Using PBE+D3(BJ) in VASP 6.6.1, the pressure is varied until the lattice parameter a of ReWSe3S (P3m1) lies within 0.0030 Å of 3.2335 Å. Only the settings 0, 1, 2 and 4 GPa were available for the runs.

With the setting at 0 GPa, the first result is 3.2594 Å. So far the result is too high, and because pressure usually shortens the lattice parameters, the search moves to 1 GPa. There the calculation gives 3.2320 Å. That result lies close enough to 3.2335 Å, so no further run is needed.